### Which of the crystals of three elements has the wanted effective hole mass

The target is an effective hole mass of 1.9 mₑ, with a tolerance of 0.1 mₑ. The candidates are 11 crystals of three elements. The effective hole mass comes from HSE06 calculations in VASP 6.6.1, one crystal at a time. Before these calculations, each structure had been relaxed with r2SCAN+rVV10.

Below is the band gap for every candidate. These values were calculated earlier.

| candidate | structure | band gap (eV) |
|---|---|---|
| B4P3N | Imm2 | 0.862 |
| Ge3SnO6 | R3 | 3.885 |
| B4PN3 | Imm2 | 2.262 |
| Ge4TeSe3 | P2_1/m | 1.138 |
| Ga5BN6 | P-62m | 3.090 |
| Sn5PbO8 | P-1 | 1.968 |
| SnPb3O6 | R3 | 2.845 |
| GaB2N3 | Amm2 | 4.480 |
| Sr3PbO4 | I4mm | 3.100 |
| GaBN2 | Amm2 | 3.917 |
| Ga2BN3 | Amm2 | 3.698 |

The choice is guided by earlier results for crystals of three elements. In these, a larger band gap mostly comes with a larger effective hole mass.

The search starts with B4P3N. The result is 0.3 mₑ. Too low. Sr3PbO4 is chosen next for its larger band gap of 3.100 eV. The result is 0.4 mₑ. This is too low. A crystal with a larger band gap is next: GaBN2, with 3.917 eV. It gives 1.7 mₑ. Below the target. The search turns to GaB2N3, whose band gap is 4.480 eV, a larger value. Its result is 1.9 mₑ. This crystal is the one sought. The search ends.